Among 10 crystals that contain tellurium, I looked for one with an effective hole mass of 0.262 mₑ to within 0.040 mₑ, running r2SCAN in GPAW on one candidate after the other. The band gap of each candidate is already known from earlier calculations:

```
candidate              band gap (eV)
BaPdTe (I4_1md)                  0.5
Ga4TeSeS2 (Ama2)                 0.4
TiFeTe (half-Heusler)            1.3
Mg3TeSeS (P3m1)                  2.1
CsAu3Te2 (P-3m1)                 2.4
NbAu3Te3Se (R3m)                 1.1
Zn5PbTe6 (P3m1)                  0.7
Ga2In2Te3Se (Fmm2)               0.4
TeSeO4 (Ima2)                    3.3
Ge4Sn4Te7Se (Cm)                 0.4
```

Earlier results for crystals that contain tellurium show that those with a larger band gap mostly have a larger effective hole mass. That guides the choice of the next candidate.

First up is TeSeO4. Its effective hole mass comes out at 1.548 mₑ. The last result lies above the target. Going to a smaller band gap, the choice is BaPdTe with 0.5 eV, giving 0.266 mₑ. With this result inside the tolerance, the search is complete after two runs.